This search goes through 14 crystals that contain gallium, calculating one Young's modulus at a time with PBE in the unnamed code, until one comes within 7.0 GPa of 199.5 GPa.

From earlier calculations, the candidates have the following values of formation energy.

```
candidate,structure,formation energy (eV/atom)
GaB5P6,P31m,-0.3147
YSc2GaN4,R3m,-1.3002
GaIn3As2P2,R3m,-0.2603
Ga3As2P,P3m1,-0.3644
Al2Ga2Sb3As,R3m,-0.1943
AlGaAg2Se4,I-4,-0.5363
Y2ScGaN4,R-3m,-1.2390
YGaInN3,Cc,-0.5788
Be2AlGa3O8,Pm,-2.2557
AlGa2InSbAs3,Cm,-0.2858
YAlGaN3,Cm,-1.0720
GaIn4Bi5,I-4m2,0.0163
GaSb,zinc blende,-0.1636
AlGa2In2Sb5,R3m,-0.1245
```

In earlier results for crystals that contain gallium, the formation energy and the Young's modulus mostly move in opposite directions, so a higher formation energy points to a lower Young's modulus. This guides the choice. For GaIn3As2P2, the first candidate, the calculated Young's modulus is 77.8 GPa. That is too low. Moving to a lower formation energy, we take Y2ScGaN4, whose formation energy is −1.2390 eV/atom. Its result is 187.6 GPa. Drawing a straight line through the previous two points, the target should be near a formation energy of −1.3451 eV/atom. The nearest remaining candidate is YSc2GaN4, at −1.3002 eV/atom, which gives 224.2 GPa. After three runs, the search ends without a match. From the results so far and the rule that guided the search, the crystal we are looking for should have a formation energy between −1.3002 eV/atom and −1.2390 eV/atom. However, none of the untried candidates falls in that range. The closest result was that of Y2ScGaN4, at 187.6 GPa.